# Finding the pressure at which FeCo2Ge (Heusler) reaches a given density

FeCo2Ge (Heusler): which pressure gives a density of 9.194 g/cm³, to within 0.030 g/cm³? Calculations with CHGNet 0.3.0 in the chgnet package should answer this. Only 0, 2.5, 5, 7.5 and 10 GPa can be run, and nothing else is available.

First run at 0 GPa: 8.704 g/cm³. As the value is too low and pressure raises the density, the search moves to 5 GPa. This gives 8.931 g/cm³. The last two runs, joined by a straight line, meet the target at roughly 10.8 GPa. Using 10 GPa, the nearest available, gives 9.209 g/cm³. That meets the target of 9.194 g/cm³ within tolerance. No further runs needed.

Each of the runs above appears in the following table, in chronological order.

| pressure (GPa) | density (g/cm³) |
|---|---|
| 0 | 8.704 |
| 5 | 8.931 |
| 10 | 9.209 |